**HfMoP2 (P-3m1): Fermi velocity as controlled by strain along [11-20] under uniaxial stress**

Target: a Fermi velocity of 3.912 ×10⁵ m/s ± 0.008 ×10⁵ m/s for HfMoP2 (P-3m1). The setting varied is strain along [11-20] under uniaxial stress, and each run is an r2SCAN calculation in VASP. All structures were relaxed with PBE in an earlier step, and were not relaxed again for these calculations. The available settings are limited to 0, +1.2, +2.4 and +3.6 %.

A first calculation at 0 % returns 3.986 ×10⁵ m/s. The first run used a setting at one end of the available range, and its value was too high. Only settings on one side therefore remain, and the next is +1.2 %, which gives 3.910 ×10⁵ m/s. That lies close enough to 3.912 ×10⁵ m/s, and the search stops after two runs.